## Screening crystals of three elements for a given maximum zone-centre phonon frequency without LO shift

Using r2SCAN in the unnamed code, I calculate the maximum zone-centre phonon frequency without LO shift of one candidate at a time, looking among 13 crystals of three elements for a value of 1122.6 cm⁻¹ within 30.0 cm⁻¹.

Below, I list the known mean atomic mass of every candidate.

| candidate | structure | mean atomic mass (u) |
|---|---|---|
| Al4As3P | Amm2 | 45.46 |
| LuAlO3 | R32 | 49.99 |
| ZrVMo2 | P2/m | 83.52 |
| AlNiCu | P3m1 | 49.74 |
| Fe2CoGe | F-43m | 60.81 |
| AlCo2W | P4/mmm | 82.17 |
| Y2Si2Se7 | C2/m | 71.53 |
| Lu2Si2O7 | C2/m | 47.10 |
| Zr3HfO8 | I-42m | 48.35 |
| NbGeO4 | Cmmm | 38.26 |
| HfTiO4 | P4/mmm | 48.39 |
| ScPO4 | I-4 | 23.32 |
| LiLaO2 | P6_3/mmc | 44.46 |

Guide for the choice: in earlier results for crystals of three elements, crystals with a higher mean atomic mass have mostly had a lower maximum zone-centre phonon frequency without LO shift.

The search begins with LiLaO2, with a maximum zone-centre phonon frequency without LO shift of 866.0 cm⁻¹. Since the value falls short, I move to a lower mean atomic mass and choose ScPO4 (23.32 u). The result is 1102.9 cm⁻¹. The result is close enough to 1122.6 cm⁻¹. I take this crystal as the answer.